For 14 crystals that contain tin I look for an elastic constant C11 of 160.6 GPa, allowing 9.0 GPa. The elastic constant C11 is calculated in the chgnet package with CHGNet 0.3.0, one candidate after another. The volume per atom of each candidate is known from earlier calculations and is listed below.

| candidate | volume per atom (Å³) |
|---|---|
| Mg2Sn (antifluorite) | 26.36 |
| Ba2SnO4 (I4/mmm) | 17.09 |
| Si2Sn (P3m1) | 25.23 |
| ZnSnPF (P4/mmm) | 19.13 |
| CoSnPF (P4/mmm) | 17.07 |
| IrSn2 (fluorite) | 22.03 |
| WSn3Pb3O12 (R3) | 14.40 |
| Pt3Sn (Cu3Au type) | 16.76 |
| SrSnO3 (cubic perovskite) | 13.93 |
| Tl2SnF6 (P-3m1) | 18.68 |
| NiSn (CsCl type) | 16.44 |
| Sr3HfSn2O9 (P4/mmm) | 14.04 |
| PtSn2 (fluorite) | 23.07 |
| Fe3Sn (Cu3Au type) | 13.94 |

Earlier results for crystals that contain tin show that those with a larger volume per atom mostly have a lower elastic constant C11, and I use this to guide the choice. Beginning with Mg2Sn, I get 44.2 GPa. To bring the value up I take ZnSnPF, whose volume per atom of 19.13 Å³ is smaller. It yields 91.7 GPa. Since the result lies below the target, I choose a candidate with a smaller volume per atom. It is Pt3Sn (16.76 Å³), and the result is 249.1 GPa. Drawing a straight line through the two latest results, I expect the target at a volume per atom of roughly 18.09 Å³. Among those left, Tl2SnF6, at 18.68 Å³, is nearest, and I obtain 32.2 GPa. A linear estimate from the last two results places the target near a volume per atom of 17.54 Å³. The closest remaining candidate is Ba2SnO4 (17.09 Å³). It gives 156.4 GPa. So this is the crystal the search was meant to find.